### Selecting from crystals of space group Pmm2 by target minimum optical phonon frequency

One candidate at a time, the minimum optical phonon frequency of 11 crystals of space group Pmm2 is calculated with LDA in VASP until one comes to 163.1 cm⁻¹ within 5.0 cm⁻¹. Earlier calculations supply the bulk modulus for the candidates, tabulated here.

| candidate | bulk modulus (GPa) |
|---|---|
| SiGeSn2 | 60.04 |
| CdSnTeSe | 42.60 |
| WMoN2 | 405.69 |
| MgZn2CdO4 | 140.05 |
| Al6Sb2As3P | 69.86 |
| LiInTeO | 40.14 |
| BaSrZrTiO6 | 162.78 |
| AlTlAsP | 67.71 |
| TaNbN2 | 366.74 |
| SrZr2PbO6 | 147.28 |
| NaLaTi2O6 | 206.25 |

In crystals of space group Pmm2, as earlier results show, a higher minimum optical phonon frequency mostly accompanies a higher bulk modulus. The search uses this as a guide.

Starting with CdSnTeSe, the calculated minimum optical phonon frequency is 42.5 cm⁻¹. That is too low. The next candidate has a higher bulk modulus: TaNbN2 (366.74 GPa), which gives 211.2 cm⁻¹. As the value is above the target, NaLaTi2O6 is chosen next for its lower bulk modulus of 206.25 GPa. It yields 46.7 cm⁻¹. Search closed without a match. On the results so far and the rule guiding the search, the wanted crystal should have a bulk modulus between 206.25 GPa and 366.74 GPa, but none of the untried candidates falls within that range. The nearest result was that of TaNbN2, at 211.2 cm⁻¹.